# Searching crystals of space group Imm2 that contain arsenic for a target effective hole mass

Using PBEsol in the unnamed code, candidates from 11 crystals of space group Imm2 that contain arsenic are calculated one after the other until one has an effective hole mass within 0.01 mₑ of 0.19 mₑ. Earlier calculations already give the band gap of every candidate, listed below.

```
candidate    band gap (eV)
Al5AsP4                1.3
Al3Sb2As               1.0
AlGa2Sb2As             0.5
Ga5AsP4                1.3
Ga5As4P                0.7
Al5As4P                1.3
AlGaInAs3              0.5
Al5Sb3As2              0.9
Al3In2As3P2            0.9
Al2Ga2InAs5            0.6
In5AsP4                0.3
```

Among crystals of space group Imm2 that contain arsenic, a larger band gap has mostly gone with a larger effective hole mass in earlier results, so the choice is made with that in mind.

The search starts with Ga5AsP4, whose effective hole mass comes out at 0.21 mₑ.

The result lies above the target, so the search moves to a smaller band gap. Al3Sb2As, at 1.0 eV, gives 0.19 mₑ.

Found it. This crystal meets the tolerance after two runs.